The task is to find the biaxial strain in the (001) plane at which SnO2 (rutile) has an in-plane stress of 3.2 GPa, to within 0.7 GPa. The calculations use rigid-ion Morse in LAMMPS 22 Jul 2025. Only -1.6, -0.8, +0.8 and +1.6 % can be chosen as settings for a run.

We start at -0.8 % and obtain -3.3 GPa. The value so far is too low. Since more stretching needs more tensile stress, the next run uses +0.8 %, which gives 3.2 GPa. Since this lies within the tolerance, we stop here.